Using Quantum ESPRESSO at the PBEsol level, I search for the biaxial strain in the (0001) plane that brings the Debye temperature of CaMg2N2 (P-3m1) to 724.2 K, with a tolerance of 0.8 K. I could only run calculations at -2.4, -1.6, -0.8 and 0 %, so the answer is restricted to these settings.

A first calculation at 0 % results in 712.2 K. My first result, obtained at one limit of the settings, was below the target. With only one direction left to explore, I ran −0.8 % next and obtained 718.7 K. A straight line through the last two runs reaches the target at about −1.48 %. The nearest available setting is −1.6 %, which gives 724.4 K. This is close enough to 724.2 K to meet the tolerance, and I stopped there.